Target: a volume per atom of 21.556 Å³ for GaCuPCl (I2_12_12_1), within 0.020 Å³. The setting to vary is the biaxial strain in the (001) plane. All runs use PBE in CP2K. Only -1.5, -1, -0.5 and 0 % can be used. Other settings are not available for runs.

The search starts at 0 %. The result is 21.948 Å³. The value so far is too high. It is known that stretching a crystal usually gives it more volume. The next setting is therefore −0.5 %. It gives 21.832 Å³. A straight line through the last two runs reaches the target at about −1.69 %. The nearest available setting is −1.5 %. It gives 21.552 Å³. This lies within the tolerance. The search took three runs.